At what biaxial strain in the (001) plane does SnSeS (P1) have a band gap of 0.71 eV, within 0.01 eV? This is determined by calculation, using PBE+D3(BJ) in VASP 6.6.1. For this study, calculations are possible at -0.5, 0, +0.5 and +1 % and at no other setting.

The first run, at -0.5 %, gives 0.75 eV.

Because the first setting was at the edge of the range and its value was too high, the remaining settings all lie in one direction. 0 % follows and returns 0.71 eV. The result is within tolerance of the target of 0.71 eV, and the search closes here.